Finding the thickness of a film with (110) faces that gives KCl (rock salt) a chosen band gap

Our aim is a band gap of 4.35 eV for KCl (rock salt), within 0.01 eV, by choosing the thickness of a film with (110) faces. We find the right setting through PBE calculations done with Quantum ESPRESSO. For this question, results are available only for 6.8, 11.3, 15.8 and 20.3 Å.

At 11.3 Å, the first calculation yields 4.29 eV.

The result falls short of the target, and we do not yet know which way to go. So we try 20.3 Å, where the value is 4.37 eV.

Since the target falls between the values at 11.3 Å and 20.3 Å, the next run is at 15.8 Å, between these two settings. We obtain 4.35 eV.

That lies close enough to the target of 4.35 eV, and the search is complete after three runs.